The question is which strain along [0001] under uniaxial stress brings the density of Co3PdSi3Ge (R3) to 7.53 g/cm³ within 0.01 g/cm³. It is answered by runs with PBE in VASP. Results can be obtained at -3.6, -2.4, -1.2 and 0 % only.

The first run is at -3.6 % and gives 7.63 g/cm³. So far the value is too high. It is known that stretching a crystal usually lowers its density. This points to -1.2 % as the next setting. The result is 7.56 g/cm³. A linear estimate from the last two runs puts the target at about -0.2 %. The closest setting on offer is 0 %. It gives 7.53 g/cm³. This matches the target of 7.53 g/cm³ within the tolerance. The search stops here.